### Setting the uniaxial stress of CdS (zinc blende) by strain along [001] under uniaxial stress

This search uses r2SCAN in VASP to find out at which strain along [001] under uniaxial stress the uniaxial stress of CdS (zinc blende) comes to −0.3 GPa, within 0.1 GPa. Runs can be done only at -3, -1.5, +1.5 and +3 %, and at no other settings.

First up is +3 %, giving 0.9 GPa. +1.5 % comes next, because the value is too high and more stretching needs more tensile stress. This run gives 0.4 GPa. Drawing a straight line through the last two results puts the target near −0.6 %. We run the nearest available setting, −1.5 %, and get −0.4 GPa. That falls within tolerance, which finishes the search in three runs.